Task: find the share of Se replaced by Te at which the lattice parameter b of Pt3Se4S2 (single layer) reaches 20.02 Å, within 0.05 Å. Each run calculates the lattice parameter b with PET-MAD-S 1.6 in UPET. Only the settings 0, 25, 50, 75 and 100 % are available for runs.

At 75 %, the first calculation gives 19.76 Å. This is too low, and one run does not show which way to go, so a second run is made at 100 %. It gives 20.03 Å. That is close enough to 20.02 Å, and no further runs are made.